Which pressure gives LuYN2 (P-3m1) the wanted extinction coefficient at 193 nm

I looked for the pressure that brings the extinction coefficient at 193 nm of LuYN2 (P-3m1) to 0.89, within 0.01, using r2SCAN (shifted to the HSE06 gap) in VASP 6.6.1 and trying one setting after another. Bear in mind that the calculations can be set up at 0, 4, 8, 12 and 16 GPa and at no other settings.

The first run, at 0 GPa, gave 0.95.
Since the starting run sat at the extreme end of the range and its result was already too high, the search could only move the other way. I tried 8 GPa next and got 0.85.
A linear estimate from the last two runs gives roughly 4.8 GPa, and since 4 GPa is the nearest available setting, I ran that and obtained 0.89.
Since this lies within the tolerance, the search was complete after three runs.